The volume per atom of PbTiO3 (P4mm) should reach 13.042 Å³, within 0.030 Å³. The biaxial strain in the (001) plane needed for this is found from PBEsol calculations in VASP. Calculations are available only at the following settings: -3.6, -2.4, -1.2 and 0 %.

Starting at 0 %, the value comes out as 12.598 Å³. A value that is too low at an extreme setting leaves one direction open. The search moves to -1.2 %, which gives 12.819 Å³. By a linear estimate, the target lies at about -2.4 %. The next run uses the nearest available setting, -2.4 %, and gives 13.030 Å³. This is within the tolerance, which ends the search after three runs.